The task is to find the pressure at which Li2CN2 (I4/mmm) has a band gap of 4.17 eV, within 0.01 eV, using rSCAN calculations in GPAW. Runs are possible at 0, 3, 6 and 9 GPa, and at no other settings.

At 0 GPa, the starting point, the result is 4.02 eV.

A shortfall at the very edge of the range tells us where not to look. The search therefore continues on the one remaining side with 3 GPa, which returns 4.10 eV.

By a linear estimate from the last two runs, the target lies near 5.6 GPa. The run at 6 GPa, the nearest setting available, gives 4.17 eV.

With that, the target of 4.17 eV is met within the tolerance after three runs.